## Finding a crystal with a given minimum direct gap among films with (010) faces that contain selenium

We now ask which of 9 films with (010) faces that contain selenium has a minimum direct gap of 3.2 eV, within 0.1 eV, calculating the minimum direct gap for one candidate at a time with HSE06 in the unnamed plane-wave code.

From earlier calculations we already know the mean nearest-neighbour distance of each candidate, as listed in the following table.

| candidate | crystal structure | film | mean nearest-neighbour distance (Å) |
|---|---|---|---|
| SrAgBiSe3(010) | P2_1/m | 6.3 Å | 2.71 |
| ZnGaAgSe3(010) | Cm | 8.0 Å | 2.42 |
| Ag2SnTe2Se(010) | Cmc2_1 | 13.4 Å | 2.68 |
| Mg2Cd3Te3Se2(010) | Cm | 8.9 Å | 2.64 |
| La2SeNF(010) | C2/m | 8.1 Å | 2.40 |
| Mg2CdSeS2(010) | Cmc2_1 | 3.6 Å | 2.40 |
| Mg2CdSe3(010) | Cc | 6.3 Å | 2.53 |
| Ag2SiSe3(010) | Cmc2_1 | 10.8 Å | 2.36 |
| MgSn2Pb2Se5(010) | Imm2 | 12.0 Å | 2.75 |

Our choice is guided by earlier results for films with (010) faces that contain selenium, in which a larger mean nearest-neighbour distance mostly went along with a smaller minimum direct gap.

We start with Mg2CdSeS2(010), whose minimum direct gap comes out as 4.0 eV.

As the last result is too high, we pick Mg2CdSe3(010), whose mean nearest-neighbour distance of 2.53 Å is larger, and find 3.2 eV.

The result lies close enough to the target of 3.2 eV, and this crystal is therefore the one sought.